Which biaxial strain in the (001) plane gives Si2SnO6 (C2) the wanted density

The density of Si2SnO6 (C2) should come to 3.47 g/cm³, within 0.01 g/cm³. The question is which biaxial strain in the (001) plane achieves this, and rigid-ion Morse calculations in LAMMPS settle it. Runs were possible at a fixed set of values, namely -1.5, -0.75, 0, +0.75 and +1.5 %.

The search begins at 0 %, which gives 3.37 g/cm³. The result is too low. Basic physics says that stretching a crystal usually lowers its density. This makes -0.75 % the sensible next setting. It returns 3.42 g/cm³.

A straight line through the last two runs reaches the target at about -1.50 %. The nearest available setting is -1.5 %, which gives 3.47 g/cm³. This result is close enough to the target of 3.47 g/cm³. The search is over after three runs.

Here are all the runs, in the order they were carried out.

| strain (%) | density (g/cm³) |
|---|---|
| 0 | 3.37 |
| -0.75 | 3.42 |
| -1.5 | 3.47 |